Using PW91 in VASP 6.6.1, we calculate the maximum zone-centre phonon frequency without LO shift of 11 crystals of two elements one at a time until one reaches 648.5 cm⁻¹, within 20.0 cm⁻¹.

For reference, the table lists the mean nearest-neighbour distance of each candidate, taken from earlier calculations.

| candidate | mean nearest-neighbour distance (Å) |
|---|---|
| TaNb (CsCl type) | 2.8778 |
| Li3Cd (Fm-3m) | 2.8796 |
| ZrO2 (P4_2/nmc) | 2.0816 |
| GaN (wurtzite) | 1.9669 |
| ZrN (zinc blende) | 2.1525 |
| YAl3 (Fm-3m) | 2.9752 |
| GaAs (wurtzite) | 2.4843 |
| AgMo (WC type) | 2.7729 |
| NaBr (rock salt) | 3.0100 |
| SiGe (Pmma) | 2.4095 |
| Na2Te (antifluorite) | 3.1738 |

Since earlier results for crystals of two elements show that a larger mean nearest-neighbour distance mostly comes with a lower maximum zone-centre phonon frequency without LO shift, we choose the next candidate with this in mind.

1. The first candidate is Li3Cd, whose maximum zone-centre phonon frequency without LO shift comes out at 339.5 cm⁻¹.
2. The value is too low. A smaller mean nearest-neighbour distance should help, so we take ZrN, whose mean nearest-neighbour distance is 2.1525 Å, and obtain 463.9 cm⁻¹.
3. The result is too low, so we pick GaN, which has a smaller mean nearest-neighbour distance of 1.9669 Å. Its calculation gives 656.2 cm⁻¹.

This is the crystal we were looking for, so the search ends here after three runs.